The question here is which of 11 crystals of space group Fm-3m has a Young's modulus of 138.92 GPa, within 6.00 GPa. The Young's modulus is calculated with PET-OMat-S in UPET, one candidate at a time.

Earlier calculations provide the volume per atom of each candidate, and we list these values here.

| candidate | volume per atom (Å³) |
|---|---|
| K2InCoF6 | 16.29 |
| Rb2KAlF6 | 17.15 |
| K2ReBr6 | 33.60 |
| Ba2LaNbO6 | 16.92 |
| Au7Mo | 17.94 |
| Rb2WCl6 | 30.11 |
| Mn3Al | 11.94 |
| Ca6BiSbN2 | 23.47 |
| AlPd7 | 15.07 |
| Sr2PdWO6 | 13.73 |
| Sr2FeTeO6 | 13.17 |

For crystals of space group Fm-3m, a larger volume per atom mostly goes with a lower Young's modulus, as earlier results show. We use this to choose among the candidates.

Starting with Ba2LaNbO6, we obtain 116.75 GPa. The value lies below the target, so the next candidate should have a smaller volume per atom. We choose Sr2PdWO6 (13.73 Å³) and obtain 135.19 GPa. The result agrees with 138.92 GPa within the tolerance, so this is the crystal that was sought.